Goal: a maximum atomic spin moment of 2.24 μB ± 0.07 μB among 9 crystals of three elements. Candidates are calculated one by one (rSCAN, Quantum ESPRESSO). The geometries come from an earlier relaxation with PBEsol.

Each candidate's density of states near the Fermi level, taken from earlier calculations, is listed below.

| candidate | DOS within 0.2 eV of the Fermi level (states/eV per atom) |
|---|---|
| Ti3MnS6 (R-3) | 0.34 |
| Mn3Co3Ni2 (P4mm) | 0.57 |
| Mn3Ni2Pt3 (P4mm) | 0.41 |
| CoNiRu (P3m1) | 1.12 |
| CdCuO2 (P3m1) | 0.43 |
| Co2PdPt (Pmmm) | 0.81 |
| Mn2FeNi (P4/mmm) | 0.58 |
| Fe6NiPt (P4/mmm) | 0.60 |
| Fe2PdPt (Pmmm) | 0.58 |

Among crystals of three elements, a higher density of states near the Fermi level has mostly gone with a smaller maximum atomic spin moment in earlier results, and the choice follows this.

Fe6NiPt comes first and yields 3.13 μB.

To come down, the search turns to a higher density of states near the Fermi level: Co2PdPt (density of states near the Fermi level 0.81 states/eV per atom) yields 2.19 μB.

So this crystal is the one sought.